# Locating a target shear modulus among crystals of space group C2/m

Which of 9 crystals of space group C2/m has a shear modulus of 32.5 GPa, within 0.7 GPa, was determined by calculating the shear modulus of the candidates one by one with rev-vdW-DF2 in CP2K 2026.2.

For each candidate, the volume per atom obtained in earlier calculations is summarized in the table below.

| candidate | volume per atom (Å³) |
|---|---|
| PtReS4 | 18.4 |
| GeSeS | 21.9 |
| PtMoSe4 | 21.6 |
| PtMoS4 | 18.6 |
| CdPbS2 | 24.1 |
| TiSnSe4 | 24.7 |
| PbSe | 33.1 |
| PtSnSe3S | 23.2 |
| InSe | 27.3 |

The choice of the next candidate was based on earlier results for crystals of space group C2/m, according to which a larger volume per atom is mostly accompanied by a lower shear modulus. Initially, InSe was calculated, and its shear modulus was found to be 14.4 GPa. Since the value fell short of the target, PtReS4, with a smaller volume per atom of 18.4 Å³, was calculated next, yielding 35.9 GPa. According to a linear estimate, the target corresponded to a volume per atom of about 19.8 Å³. The next candidate was PtMoS4 (18.6 Å³), which gave 32.3 GPa. This crystal is therefore the one that was sought, and the search was ended.